The aim is to find the share of Al replaced by Ge for which AlAgS2 (P3m1) has a distance to the site's neighbours of 2.411 Å, with a tolerance of 0.004 Å. Each run is a calculation with PET-MAD-S 1.6+D3(BJ) in UPET 0.3.1. Calculations are available only at the following settings: 0, 5.56, 11.11 and 25 %.

The first run, at 11.11 %, gives 2.454 Å.

That is too high, and one run alone does not show which way to go, so a second run is made at 25 %. It gives 2.490 Å.

The change went the wrong way, so we reverse and run at 5.56 %, which yields 2.447 Å.

The step helped but did not reach the target, so we continue in the same direction to 0 %. The result is 2.411 Å.

Since this is within the tolerance, the search is complete.